Finding the biaxial strain in the (0001) plane that gives LaAlH6 (R-3m) the wanted mean nearest-neighbour distance

At which biaxial strain in the (0001) plane does the mean nearest-neighbour distance of LaAlH6 (R-3m) reach 1.8079 Å, within 0.0007 Å? I ran MACE-MPA-0+D3(BJ) calculations in MACE 0.3.16 to find out. The settings we could run are -0.5, 0, +0.5 and +1 %. Nothing in between was computed.

Starting at 0 % gives 1.8093 Å. Stretching a crystal usually moves its atoms apart. Given that the value is too high, -0.5 % is the sensible next setting, and it gives 1.8056 Å. No setting hits the target. -0.5 % and 0 % are neighbours and their results bracket 1.8079 Å, yet both fall outside the tolerance. Best of the two is 0 % at 1.8093 Å. Interpolating linearly, the target would be reached near -0.19 %.